## The pressure at which ZrTi2Pb3O9 (Cmm2) reaches a given band gap

Using HSE06 in the unnamed code, we look for the pressure that gives ZrTi2Pb3O9 (Cmm2) a band gap of 3.416 eV, within 0.008 eV. The structures used here are not relaxed with the present method but had been relaxed earlier with PBE. Only a discrete set of settings can be examined here, namely 0, 2.5, 5 and 7.5 GPa.

The first run, at 7.5 GPa, gives 3.363 eV. Because the opening run used a setting at the end of the range and fell short, every remaining candidate lies on a single side of it. We take 5 GPa next and obtain 3.396 eV. By a linear estimate from the two latest runs the target lies at about 3.5 GPa, so the next run is made at 2.5 GPa, the nearest setting available. It gives 3.434 eV. Between the results for 2.5 GPa and 5 GPa, which are neighbours among the available settings, lies the target of 3.416 eV. Neither result falls within the tolerance, so no setting satisfies the search. The nearer is 2.5 GPa, giving 3.434 eV, and a straight line between the two results would reach the target at about 3.7 GPa.